A surface energy of 0.944 J/m², within 0.050 J/m², is the target for a search among 12 films with (10-10) faces. The calculations use MACE-MPA-0 in MACE 0.3.16, one candidate after another.

The table gives the mean nearest-neighbour distance of the candidates, known from earlier calculations.

| candidate | crystal structure | film | mean nearest-neighbour distance (Å) |
|---|---|---|---|
| ZnAl2(10-10) | CdI2 type | 7.3 Å | 2.703 |
| TiMoN2(10-10) | P-3m1 | 4.9 Å | 2.043 |
| Li3Al2GaO6(10-10) | P31m | 13.9 Å | 1.790 |
| MgZnSe2(10-10) | P6_3mc | 3.6 Å | 2.423 |
| AlNi(10-10) | R-3m | 4.7 Å | 2.401 |
| NiBi(10-10) | NiAs type | 7.2 Å | 2.597 |
| ZnCu(10-10) | R-3m | 4.5 Å | 2.491 |
| MnSb(10-10) | NiAs type | 6.9 Å | 2.712 |
| TaN(10-10) | P-62m | 16.5 Å | 2.061 |
| Nb2C(10-10) | CdI2 type | 5.4 Å | 2.123 |
| NiCu(10-10) | R-3m | 5.7 Å | 2.446 |
| AlN(10-10) | wurtzite | 8.1 Å | 1.841 |

The search is guided by a trend seen in earlier results for films with (10-10) faces: where the mean nearest-neighbour distance is larger, the surface energy is mostly lower.

For the first candidate, AlNi(10-10), the surface energy comes out as 1.431 J/m². This is too high, so the next candidate has a larger mean nearest-neighbour distance: NiBi(10-10), at 2.597 Å. It gives 0.671 J/m². A linear estimate from the last two results points to a mean nearest-neighbour distance of about 2.527 Å. The closest remaining candidate is ZnCu(10-10), at 2.491 Å, which gives 0.948 J/m². This crystal meets the target of 0.944 J/m² within the tolerance and is the one that was looked for.